Here is a search problem. Which of these 9 crystals of space group R3m that contain nitrogen has a band gap of 3.0 eV to within 0.2 eV? We answer it with GPAW 26.7.0 at the LDA level, one candidate after another.

For each candidate, the mean nearest-neighbour distance is known from earlier calculations and is shown in the table.

```
candidate  mean nearest-neighbour distance (Å)
BN                                      1.4369
InBSbN                                  1.8689
Al2PN                                   2.0140
ZnSnN2                                  2.0103
NaCNO                                   1.4879
Hf2GeN4                                 1.9648
ZnGeN2                                  1.8623
AlBN2                                   1.6302
GaAlN2                                  1.8970
```

This trend holds for crystals of space group R3m that contain nitrogen in earlier results: a larger mean nearest-neighbour distance mostly comes with a smaller band gap. It helps us decide which candidate to try. First up is ZnSnN2, with a result of 0.0 eV. This is too low, so a crystal with a smaller mean nearest-neighbour distance is chosen next: AlBN2, with a mean nearest-neighbour distance of 1.6302 Å. It gives 3.0 eV. The result is close enough, so the search can stop here with this crystal.